## Ni6SiGe (P4/mmm): biaxial strain in the (001) plane required for a target volume per atom

For Ni6SiGe (P4/mmm), the aim is a volume per atom of 10.97 Å³, within 0.03 Å³, by adjusting the biaxial strain in the (001) plane. Each run is calculated with PET-OMat-S in UPET. No settings other than -3.6, -2.4, -1.2 and 0 % were accessible to the calculations.

The initial run at 0 % yields 11.03 Å³. It is known that stretching a crystal usually gives it more volume. As the current value is too high, the next run uses −1.2 % and gives 10.90 Å³. Between the neighbouring settings −1.2 % and 0 % the value passes through the target of 10.97 Å³, but neither result is within the tolerance. Of the two, 0 % comes closest, with 11.03 Å³. Interpolating linearly, the target would be reached near −0.6 %.